The goal is a lattice parameter a of 6.412 Å for Mg3ZnO4 (Cmmm), with a tolerance of 0.070 Å, and the setting we vary is the share of O replaced by S. Each run is a BLYP+D3 calculation in SIESTA 5.4.2. Runs exist for 0, 25, 50 and 100 %. Those are the only settings we can pick from.

So first we try 100 %. That gives 7.399 Å.

So the opening run was at the edge of the range, and it gave too high a value. There is no room to go further out, which means every remaining candidate is on one side. We take 50 % next and get 7.117 Å.

We moved in the right direction but fell short, so the next run is further on, at 0 %, giving 6.007 Å.

If we draw a straight line through the last two runs, it reaches the target at about 18 %. The nearest setting we can use is 25 %, and that gives 6.380 Å.

So the result falls within the tolerance, and the search is finished after four runs.